Finding the biaxial strain in the (0001) plane that sets the Fermi velocity of TiWN2 (P-6m2)

The target is a Fermi velocity of 2.50 ×10⁵ m/s for TiWN2 (P-6m2), within 0.03 ×10⁵ m/s. The setting to vary is the biaxial strain in the (0001) plane. Each run uses rev-vdW-DF2 in Quantum ESPRESSO. The geometries used here were relaxed with another method, PBEsol. We can run the calculation at -1, 0, +1 and +2 % only.

Start at 0 %. The result is 2.43 ×10⁵ m/s. Too low, and one run gives no direction. A second run follows at +1 %. It gives 2.59 ×10⁵ m/s. No setting meets the target. The settings 0 % and +1 % are neighbours, and 2.50 ×10⁵ m/s lies between their results. Neither is close enough. The nearest is 0 %, which gives 2.43 ×10⁵ m/s. Linear interpolation puts the target at about +0.4 %.